We want to find the pressure at which the lattice parameter a of RbKAu2 (Heusler) reaches 7.588 Å, within 0.020 Å. We answer this with calculations using PBEsol in GPAW 26.7.0. The runs are limited to 0, 1, 2, 3 and 4 GPa.

We begin with a run at 0 GPa. It gives 7.908 Å.
The result was too high, so the setting had to change. From physics, pressure usually shortens the lattice parameters. This points to 2 GPa, which gave 7.673 Å.
The last two runs give a linear estimate of about 2.7 GPa. The nearest available setting is 3 GPa. It gives 7.587 Å.
So the target of 7.588 Å is met within the tolerance. It took three runs.